Target: a band gap of 0.430 eV ± 0.020 eV for W4Se7S (P3m1). Runs with LDA in GPAW 26.7.0 with local orbitals vary the biaxial strain in the (0001) plane until the target is met. A prior relaxation with rev-vdW-DF2 supplies the structures used here. Runs are possible only at 0, +0.8, +1.6 and +2.4 %.

The first run, at +1.6 %, gives 0.575 eV. The value lies above the target, and a single point gives no direction. We therefore try +0.8 % and get 0.729 eV.

A linear estimate places the target at about +2.35 %. Since +2.4 % is the nearest available setting, the next run uses it and gives 0.433 eV. The result is close enough to the target of 0.430 eV. The search stops here.